The question is which of 8 films with (11-20) faces that contain nitrogen reaches an ionisation energy of 5.6 eV, with a tolerance of 0.1 eV. Candidates are calculated individually with PBEsol in Quantum ESPRESSO 7.5.

The mean nearest-neighbour distance of each candidate is known from earlier calculations and is listed below.

| candidate | crystal structure | film | mean nearest-neighbour distance (Å) |
|---|---|---|---|
| MgGeN2(11-20) | R3m | 9.6 Å | 1.857 |
| BN(11-20) | wurtzite | 7.6 Å | 1.495 |
| B2PN(11-20) | P3m1 | 4.3 Å | 1.596 |
| ScAlInN3(11-20) | P3m1 | 9.4 Å | 2.052 |
| In2SbN(11-20) | R3m | 3.9 Å | 2.254 |
| GaInSbN(11-20) | R3m | 3.9 Å | 2.094 |
| YAlN2(11-20) | P3m1 | 8.6 Å | 1.980 |
| MgZnNF(11-20) | P-6m2 | 3.5 Å | 1.907 |

The candidates are films with (11-20) faces that contain nitrogen. For such films with (11-20) faces that contain nitrogen, earlier results link a larger mean nearest-neighbour distance with a lower ionisation energy in most cases. The choice relies on this link. For the first candidate, YAlN2(11-20), the ionisation energy comes out as 3.9 eV. Since the value is below the target, a crystal with a smaller mean nearest-neighbour distance is chosen next. This is BN(11-20) (1.495 Å), which gives 6.7 eV. Joining the two most recent results by a straight line indicates a mean nearest-neighbour distance of about 1.686 Å. Among those left, B2PN(11-20) (1.596 Å) lies nearest and gives 5.4 eV. The search ends without a match. Judging from the results so far and the rule guiding the search, the wanted crystal should have a mean nearest-neighbour distance between 1.495 Å and 1.596 Å, but none of the remaining candidates falls in that range. The closest result was that of B2PN(11-20), at 5.4 eV.